### Screening crystals of space group P31m for a chosen band gap

I searched 13 crystals of space group P31m for one with a band gap of 2.39 eV, allowing 0.20 eV either way. The band gap of each candidate came from a separate G0W0@PBE calculation in VASP 6.6.1. For the crystal structures, a relaxation with another method, PBEsol, was done first. The table below gives the mean atomic mass of each candidate, which was known in advance.

```
candidate   mean atomic mass (u)
Al2InB3N6                  23.77
Al6SbAs3P2                 47.53
ScAl2Ga3N6                 32.68
Si5PbC6                    34.97
Al5GaN6                    24.06
Al3Ga2BN6                  26.27
Sc2AlGa3N6                 34.18
Si5SnC6                    27.60
Al6Sb3As2P                 59.00
Al2GaB3N6                  20.01
AlGa2In3P6                 58.06
Al5GaP6                    32.54
AlGa2In3N6                 49.58
```

A helpful pattern from earlier work on crystals of space group P31m is that those with a higher mean atomic mass mostly have a smaller band gap. We can use that to decide which candidate to try.

I started with AlGa2In3N6, which gives 1.11 eV. Since the value falls short, the next candidate is Si5PbC6, whose mean atomic mass of 34.97 u is lower. The result is 2.73 eV. The result is above the target. I therefore moved to a crystal with a higher mean atomic mass, namely Al6SbAs3P2 (47.53 u), which gives 2.28 eV. This is close enough to the target of 2.39 eV, so the search ends here, after three runs.